This search covers 10 crystals of space group Fm-3m. The target is a formation energy of -1.59 eV/atom, with a tolerance of 0.10 eV/atom, and I calculate the candidates singly with PBE in CP2K. The table below gives the mean nearest-neighbour distance of each candidate, as known from earlier calculations.

```
candidate  mean nearest-neighbour distance (Å)
Ba2TaBiO6                                2.246
KLaHf2O6                                 2.225
Ba2TiTaO6                                2.201
Ca6SnPbO2                                2.648
Ag2SeBr6                                 2.815
BaCaZr2O6                                2.275
K2ReI6                                   3.054
Rb3ScI6                                  3.275
K2LuAgCl6                                2.831
Ba2ZrHfO6                                2.276
```

Earlier results for crystals of space group Fm-3m show that those with a larger mean nearest-neighbour distance mostly have a higher formation energy, and I used this to guide my choice. Starting with Ag2SeBr6, I get -0.14 eV/atom for the formation energy. Since the result is too high, I moved to Ba2ZrHfO6, whose mean nearest-neighbour distance is smaller at 2.276 Å. The result is -3.37 eV/atom. A straight line through the last two results puts the target at a mean nearest-neighbour distance of about 2.573 Å. Of the remaining candidates, Ca6SnPbO2 comes nearest (2.648 Å), and it gives -1.57 eV/atom. I therefore ended the search here, since this is the crystal I set out to find.